**Finding a crystal with a wanted bulk modulus among crystals of four elements**

The task is to find which of 12 crystals of four elements comes to a bulk modulus of 37.2 GPa, allowing 1.0 GPa. The candidates are calculated with PET-MAD-S 1.6+D3(BJ) in UPET, one at a time. For each candidate, the mean nearest-neighbour distance has been calculated before, and the values are given in the table below.

```
candidate    structure  mean nearest-neighbour distance (Å)
AlGaInSb3         P3m1                               2.6759
NbIr2BiS8       Pmn2_1                               2.4082
BiAsTe2Se          R3m                               2.9117
Bi3SbTe3Se3        R3m                               2.9747
GaAgTeS            R3m                               2.3893
Mo2TeSe2S          R3m                               2.5236
Ga2CuAgSe4         I-4                               2.4384
SbAsTeSe2         P2/m                               2.7570
Sb8Te3Se2S7         Pm                               2.5829
CaAlSbO         P6_3mc                               2.1357
Si8GeSnC10          Pm                               1.8913
WMoSe3S         Pmn2_1                               2.4867
```

Earlier results for crystals of four elements show that those with a larger mean nearest-neighbour distance mostly have a lower value of the bulk modulus. This was used to guide the choice of candidates.

1. The first calculation is for Si8GeSnC10 and gives 201.9 GPa.
2. Since the result is above the target, a crystal with a larger mean nearest-neighbour distance is chosen next. This is Bi3SbTe3Se3, whose mean nearest-neighbour distance is 2.9747 Å, and it gives 33.5 GPa.
3. A linear estimate points to a mean nearest-neighbour distance of about 2.9509 Å. Among the remaining crystals, BiAsTe2Se is closest (2.9117 Å). For it, 33.1 GPa is found.
4. Here the rule of thumb fails, because the result for BiAsTe2Se moved away from the target. The mean nearest-neighbour distance alone does not decide the outcome, so the search continues. Since the result is below the target, a crystal with a smaller mean nearest-neighbour distance is chosen next. This is SbAsTeSe2, whose mean nearest-neighbour distance is 2.7570 Å, and it gives 36.7 GPa.

This result is close enough to the target of 37.2 GPa, so the search ends with this crystal after four runs.